Which strain along [0001] under uniaxial stress gives MgBe2N2 (P-3m1) the wanted transverse strain

For MgBe2N2 (P-3m1), we vary the strain along [0001] under uniaxial stress and calculate the transverse strain with TPSS in VASP until it meets −0.131 %, within 0.010 %. Our setup supports runs at -1, -0.5, +0.5 and +1 % only.

The first run, at −1 %, gives 0.124 %. Because a crystal that is stretched in one direction usually shrinks across it, a result that is too high points to −0.5 % as the next setting. That run gives 0.068 %. A straight line through the last two runs reaches the target at about +1.28 %. The nearest available setting is +1 %, which gives −0.130 %. The result matches the target of −0.131 % within the tolerance, and the search stops after three runs.